Target: a minimum direct gap of 2.384 eV for Ta3Al3N8 (Pm), within 0.006 eV. Variable: biaxial strain in the (001) plane. Method: PBEsol in VASP 6.6.1. The calculations can be done at -1.5, -0.75, 0, +0.75 and +1.5 % and at no other setting.

First run: 0 %, giving 2.400 eV. The result exceeds the target. To find the direction, a second run is made at -0.75 %. Result: 2.370 eV. Neighbouring settings -0.75 % and 0 % bracket the target 2.384 eV. Both results miss the tolerance. So no available setting works. The nearest result belongs to -0.75 %: 2.370 eV. Interpolating linearly gives about -0.40 %.